Matching a wanted work function within films with (100) faces that contain tin

PBE calculations in VASP, one candidate at a time, seek a work function of 4.387 eV (within 0.030 eV) among 9 films with (100) faces that contain tin. The mean nearest-neighbour distance of each candidate is known from earlier calculations:

```
candidate       crystal structure                     film  mean nearest-neighbour distance (Å)
Pd3SiSn2(100)                   –   9 Å, Si at the surface                               2.5751
CuAg2Sn(100)               Pmn2_1                    4.7 Å                               2.7951
Ag3Sn(100)                   Pmmn                   12.2 Å                               2.9818
SnSb(100)                  P4/mmm                   15.5 Å                               3.0133
Ni2CuSn(100)                 Ama2                    4.3 Å                               2.5196
CuAu3Sn4(100)                C2/m                   16.5 Å                               2.7194
InAg3Sn2(100)                   –   7 Å, Sn at the surface                               2.9443
Si2SnC3(100)                 Imm2                    4.9 Å                               1.8699
Al3Ag2Sn3(100)                  –  10 Å, Sn at the surface                               2.8428
```

The choice is guided by earlier results for films with (100) faces that contain tin: where the mean nearest-neighbour distance is larger, the work function is mostly smaller.

Ni2CuSn(100) comes first and gives 4.535 eV. Too high. Next is CuAg2Sn(100), whose mean nearest-neighbour distance is larger at 2.7951 Å, giving 4.406 eV. This crystal meets the target 4.387 eV within the tolerance and ends the search after two runs.